The runs below search for the thickness of a film with (11-20) faces that gives NaNbSeS (P-6m2) a surface energy of 1.106 J/m², allowing 0.001 J/m² either way. They were done with PET-MAD-S 1.6 in UPET. The settings covered by the runs are 3.4, 5.1, 6.8 and 8.5 Å. No other settings can be checked with this data.

Starting at 3.4 Å, the calculation gives 0.971 J/m².

The search started at one end of the available settings. That first value is too low, so the remaining candidates all lie on one side, and 5.1 Å comes next. Its result is 1.036 J/m².

The result came closer to the target but did not reach it, so the search continues to 6.8 Å. There the result is 1.106 J/m².

The result is within the tolerance, so the search stops here.